### The biaxial strain in the (0001) plane at which Ga2Ge3Te6 (R3m) attains a specified density

The density of Ga2Ge3Te6 (R3m) is to be brought to 6.07 g/cm³, within 0.01 g/cm³, by adjusting the biaxial strain in the (0001) plane. All runs use rev-vdW-DF2 in VASP 6.6.1. The admissible settings are limited to 0, +1, +2 and +3 %.

The search begins at 0 %, which gives 6.22 g/cm³.

At this stage the result is too high. It is known that stretching a crystal usually lowers its density. The search therefore moves to +1 %, where the value is 6.17 g/cm³.

From the last two runs, a linear estimate puts the target at approximately +3.0 %. The nearest setting that can be used is +3 %, which gives 6.07 g/cm³.

This lies within the tolerance, and the search ends here.

All runs are summarised in the following table in chronological order.

```
strain (%)  density (g/cm³)
0                      6.22
1                      6.17
3                      6.07
```